The aim is to find the pressure at which ZnCdSe2 (P-4m2) has a lattice thermal conductivity at 300 K of 5.14 W/(m K), within 0.20 W/(m K). Each run is a PBEsol calculation in VASP 6.6.1. The available settings are 0, 2, 4 and 6 GPa, and runs at any other setting are not possible.

The first run, at 2 GPa, gives 6.39 W/(m K). Since one run cannot show the direction, and the value is above the target, the next run is at 6 GPa. It yields 3.63 W/(m K). From the last two runs, a linear estimate gives roughly 3.8 GPa. The closest setting that can be used is 4 GPa. It yields 5.05 W/(m K). This matches the target within tolerance. Three runs in total.